This section follows a search among 15 crystals of three elements for a band gap of 0.637 eV, within 0.100 eV, in which the candidates are calculated one at a time with PBE+D3 in GPAW. The geometries on which these values rest were obtained earlier by relaxation with PBEsol. What is known in advance is the mean atomic mass of each candidate, set out below.

```
candidate         structure  mean atomic mass (u)
Al2InP3                Imm2                  43.6
CaHgAs                P-62m                 105.2
Si3Ge3N8                 Pm                  29.6
Cd2TeS                   Cm                  96.1
Zn2TeSe                P3m1                  84.3
CsPbF3     cubic perovskite                  79.4
Zn2As2O7               C2/m                  35.7
AlBSb2                 P3m1                  70.3
SiSnS4                   C2                  45.8
Al2GaP3                Imm2                  36.1
Ag2PSe                 R-3m                  81.4
Na5Br2Cl3              C2/m                  38.1
Si3Ge3Sb8                Pm                  91.2
Al4CuAu                I422                  61.4
MgIn2Sb                  Cm                  93.9
```

Earlier results for crystals of three elements show that those with a higher mean atomic mass mostly have a smaller band gap. This guides the choice among the candidates.

Taking Na5Br2Cl3 as the first candidate, we obtain a band gap of 4.628 eV.

This is too high, so a crystal with a higher mean atomic mass comes next: CaHgAs, whose mean atomic mass is 105.2 u. It gives 0.000 eV.

Taking the last two results as lying on a straight line, one expects the target near a mean atomic mass of 96.0 u. We therefore calculate Cd2TeS, whose mean atomic mass of 96.1 u is the closest left, and obtain 0.566 eV.

With this value inside the tolerance, the crystal in question has been found.